Finding the share of P replaced by As that gives TaP (I4_1md) the wanted Poisson's ratio

Using PET-OMAD-S in UPET, I search for the share of P replaced by As at which the Poisson's ratio of TaP (I4_1md) equals 0.279, within 0.001. The settings at which I am able to carry out runs are 0, 25, 50, 75 and 100 %.

The first run, at 25 %, gives 0.275. The value so far is too low, but I do not yet know which way to go. A second run at 75 % gives 0.281. If I draw a straight line through the last two results, it meets the target near 58 %. I run the closest available setting, 50 %, and obtain 0.279. This result lies within the tolerance of the target value, so no further run is needed.